The question here is what share of Cl replaced by Br brings the electronic permittivity of LaCl3 (P6_3/m) to 4.638, to within 0.040. Calculations with PBEsol in the unnamed code answer it. For this check, the available settings are 0, 16.7, 66.7, 83.3 and 100 %, so the answer has to come from one of those.

At 83.3 % the result is 4.533. That's too low, and one run doesn't show which way to go, so the next is at 100 %. It gives 4.648. This one is inside the tolerance, and the search ends with two runs.